To find out which biaxial strain in its plane gives HfSeS (single layer) a maximum zone-centre phonon frequency without LO shift of 290.1 cm⁻¹, within 0.6 cm⁻¹, we carry out a series of PET-MAD-S 1.6 calculations in UPET. Calculations are available only at the following settings: 0, +0.75, +1.5 and +2.25 %.

Starting at +0.75 %, the result is 299.0 cm⁻¹. The value is too high, and the direction to move is not yet known, so a second run follows at +2.25 %. It yields 290.5 cm⁻¹. With that, the target is met within the tolerance, and the search ends.